## Finding the biaxial strain in the (001) plane that gives VAlFe2 (Heusler) its wanted minimum optical phonon frequency

For VAlFe2 (Heusler), we search for the biaxial strain in the (001) plane that brings the minimum optical phonon frequency to 243.4 cm⁻¹, within 0.3 cm⁻¹. Each run uses LDA in CP2K 2026.2. The available runs use -1, -0.5, 0 and +1 %, and nothing lies in between.

The first run, at 0 %, gives 242.5 cm⁻¹. Too low, and with only one run we cannot yet choose a direction. At +1 %, the second run yields 231.2 cm⁻¹. The direction is wrong, so we switch sides and calculate at -0.5 %. The result is 243.3 cm⁻¹. That is close enough to the target of 243.4 cm⁻¹, and the search ends here.

All runs from the steps above appear in the table below, in the sequence in which they take place.

\begin{tabular}{lr}
\hline
strain (\%) & min. optical phonon at Γ (cm⁻¹) \\
\hline
0 & 242.5 \\
1 & 231.2 \\
-0.5 & 243.3 \\
\hline
\end{tabular}